# Target density of Cd2SeS (P-4m2) and the biaxial strain in the (001) plane that yields it

This section determines the biaxial strain in the (001) plane that gives Cd2SeS (P-4m2) a density of 5.128 g/cm³, within 0.007 g/cm³, from vdW-DF-cx calculations in SIESTA 5.4.2. The available settings are limited to -3, -1.5, 0, +1.5 and +3 %.

The first run, at -3 %, gives 5.219 g/cm³.
We know that stretching a crystal usually lowers its density. As the present value is too high, the search continues with -1.5 % and obtains 5.166 g/cm³.
A straight line through the last two runs reaches the target at about -0.4 %. The nearest available setting is 0 %, which gives 5.123 g/cm³.
The result meets the target of 5.128 g/cm³ within the tolerance, so the search stops after three runs.

All runs from the procedure above appear in the following table in the order we carried them out.

| strain (%) | density (g/cm³) |
|---|---|
| -3 | 5.219 |
| -1.5 | 5.166 |
| 0 | 5.123 |